The task is to find the strain along [001] under uniaxial stress at which the mean nearest-neighbour distance of TiZnGa2 (P4/mmm) reaches 2.7901 Å, within 0.0008 Å. We answer it with PET-OMat-S calculations in UPET 0.3.1. Here the available settings are 0, +0.5, +1 and +1.5 %, and results exist for no others.

Starting at 0 %, the result is 2.7799 Å. As the value we have is too low, we use the fact that stretching a crystal usually moves its atoms apart to decide where to go next. This points to +1 %, for which the calculation gives 2.7903 Å. With this result inside the tolerance, the search is finished.